At which pressure does the mean nearest-neighbour distance of TiSiO4 (F-43m) reach 1.6461 Å, within 0.0010 Å? Calculations with PBEsol in VASP answer this. Runs are possible only at 0, 2, 4 and 6 GPa.

The first run, at 0 GPa, gives 1.6553 Å. So far the value is too high. It is known that pressure usually brings the atoms closer together. This points to 4 GPa as the next setting. The result is 1.6381 Å. A linear estimate from the last two runs puts the target at about 2.1 GPa. The closest setting on offer is 2 GPa. It gives 1.6464 Å. This lies within the tolerance. The search ends after three runs.

The table lists each run described above, in order.

```
pressure (GPa)  mean nearest-neighbour distance (Å)
0                                            1.6553
4                                            1.6381
2                                            1.6464
```